Using SIESTA with revPBE+D3, we search for the biaxial strain in the (001) plane that gives GeO2 (rutile) a minimum direct gap of 0.892 eV, accepting any result within 0.020 eV of this value. The setup permits computations at -2, -1, 0, +1 and +2 %, and no further settings are included in the series.

The first run, at 0 %, gives 0.790 eV.

Because the value is too low and the direction of the change is not yet known, a second calculation is carried out at -1 %, giving 0.883 eV. The target of 0.892 eV is thus met within the tolerance, which concludes the search.